Among 9 crystals that contain yttrium, the search looks for one whose formation energy comes to −0.77 eV/atom, give or take 0.05 eV/atom, calculating candidates one by one with PET-OMat-S in UPET. The table below gathers the mean nearest-neighbour distance of each candidate, taken from earlier calculations.

```
candidate  structure  mean nearest-neighbour distance (Å)
Y3In2N5         R-3m                               2.4078
Y2ScInN4        C2/m                               2.3559
Y2ScInN4      I4/mmm                               2.3327
YScSi         I4/mmm                               2.9242
GdYPt2Sb2        R3m                               2.8632
YGaInAs3        C2/m                               2.7809
CaYMg4         P-6m2                               3.1919
YGa2N3        P2_1/m                               1.9995
SrYMg4        P6_3mc                               3.2429
```

Among crystals that contain yttrium, the mean nearest-neighbour distance and the formation energy tend to rise together in earlier results, so a larger mean nearest-neighbour distance points to a higher formation energy. This helps decide where to look.

First in line is GdYPt2Sb2, with a calculated formation energy of −1.19 eV/atom. The value lies below the target. A larger mean nearest-neighbour distance is needed, and SrYMg4, with 3.2429 Å, gives −0.06 eV/atom. On a linear estimate from the last two results, the target lies at a mean nearest-neighbour distance near 3.0043 Å. YScSi, with 2.9242 Å, is the closest of the remaining crystals and gives −0.66 eV/atom. The search closes here with nothing found. The results so far, read together with the rule that guided each choice, place the wanted mean nearest-neighbour distance between 2.8632 Å and 2.9242 Å. No candidate left to try lies in that range, and the closest any result came was YScSi's −0.66 eV/atom.